# Selection of a crystal with a given minimum direct gap from a set of crystals that contain germanium

The task is to identify which of 12 crystals that contain germanium has a minimum direct gap of 1.78 eV within 0.10 eV. Candidates are calculated one after another with LDA, using SIESTA. Structural relaxation was carried out with PBEsol before the calculations reported here.

Known values of the mean atomic mass are collected for every candidate in the table below.

```
candidate           mean atomic mass (u)
MgZnGe2O6 (R3)                     33.09
SiGe5 (P2/m)                       65.21
ZrGeO4 (I4_1/a)                    37.98
Si9Ge (Imm2)                       32.54
Ti2GePbO6 (P4/mmm)                 47.16
GeSn3O8 (I-42m)                    46.40
Ge3Sn3N8 (P-6)                     49.01
Ge2SiN4 (Cc)                       32.77
SiGe4Sn (C2)                       72.89
Si3Ge2 (R3m)                       45.90
Zn2GeSnO6 (R3)                     41.81
ZrSi2GeO8 (I-4)                    29.00
```

Among crystals that contain germanium, earlier results indicate that the minimum direct gap is mostly smaller where the mean atomic mass is higher. This trend was used in selecting candidates. A first calculation is performed for SiGe5 and yields a minimum direct gap of 0.28 eV. As the value falls short of the target, a candidate with a lower mean atomic mass is chosen, namely Ti2GePbO6 (47.16 u), which yields 1.81 eV. As this value lies within the tolerance of the target, the search among the crystals was concluded with this candidate.